Our aim is to tune the strain along [111] under uniaxial stress until the volume per atom of ZnS (zinc blende) equals 19.15 Å³ within 0.02 Å³, with every step computed using PBEsol in VASP. Runs can be made at -1.5, -0.75, 0, +0.75 and +1.5 %, but not at values in between or beyond these.

The first run, at 0 %, gives 19.24 Å³. The result up to this point is too high. It is known that stretching a crystal usually gives it more volume, so the setting has to be shifted accordingly, and with -1.5 % the calculation gives 19.09 Å³. If the last two results are joined by a straight line, the target falls at about -0.90 %. The closest setting on offer is -0.75 %, which gives 19.16 Å³. The result is close enough to the target value of 19.15 Å³ to fall within the tolerance, and the search is complete after three runs.